At what biaxial strain in the (0001) plane does the elastic constant C33 of AlH3 (R-3c) reach 115.4 GPa, within 0.6 GPa? Calculations with PBEsol in Quantum ESPRESSO are used to answer this. Calculations are available only at -0.75, 0, +0.75 and +1.5 %.

A first calculation at 0 % gives 123.0 GPa. Being above the target, this result alone does not show which way to move. A run at +1.5 % gives 115.0 GPa. With this result inside the tolerance, the search is complete after two runs.